**Finding the pressure that gives Sc2AlGa3N6 (Cm) a prescribed volume per atom**

For Sc2AlGa3N6 (Cm), the volume per atom depends on the pressure. The aim is to find the setting that gives 10.72 Å³ within a tolerance of 0.04 Å³, and PBE calculations in VASP 6.6.1 are used for this. Only a limited set of settings is available for the calculations, namely 0, 1.5, 3 and 6 GPa.

First, the calculation is carried out at 3 GPa. The result is 10.08 Å³. It is known that pressure lowers the volume per atom. With the current value too low, the setting is therefore moved to 1.5 GPa, and 10.57 Å³ is obtained. As the previous step was correct in direction but short of the target, the next run is made at 0 GPa, giving 10.74 Å³. The required value, 10.72 Å³, is reproduced within the tolerance, and the search is concluded. From interpolation between the runs, the setting for exactly 10.72 Å³ is estimated to be about 0.18 GPa.

For reference, every run is summarized below in the order of execution.

```
pressure (GPa)  volume per atom (Å³)
3                              10.08
1.5                            10.57
0                              10.74
```